# Finding the right biaxial strain in the (0001) plane for a chosen band gap in Al5GaN6 (P31m)

The aim here is to find the biaxial strain in the (0001) plane at which Al5GaN6 (P31m) has a band gap of 3.4 eV, give or take 0.1 eV, using calculations with PBEsol in Quantum ESPRESSO. The calculations can only be run at a fixed set of settings, however: -0.8, 0, +0.8 and +1.6 %.

The opening run is made at 0 % and returns 3.7 eV. So far the value is too high, and with a single run there is no telling which direction helps. At +0.8 %, the second run gives 3.6 eV. The direction was right but the step too short, so the next run goes further, to +1.6 %, and yields 3.4 eV. That is within the tolerance, so the search stops here.

The table below lists every calculation described above, in the order in which it was carried out.

| strain (%) | band gap (eV) |
|---|---|
| 0 | 3.7 |
| 0.8 | 3.6 |
| 1.6 | 3.4 |